The aim is the pressure at which CF4 (C2/c) has a change in volume per atom of -18.225 %, to within 0.500 %. Calculations use rVV10 in the unnamed code. The choice is limited to 1, 2, 3 and 4 GPa, since calculations are possible at these settings and at no others.

A first run at 3 GPa yields -15.711 %. That lies above the target. To find the direction, a second run is made at 2 GPa, and it gives -12.487 %.

A linear estimate puts the target at roughly 3.8 GPa, so the next run is at 4 GPa, the closest setting. It gives -18.257 %. This is within the tolerance. The search is complete after three runs.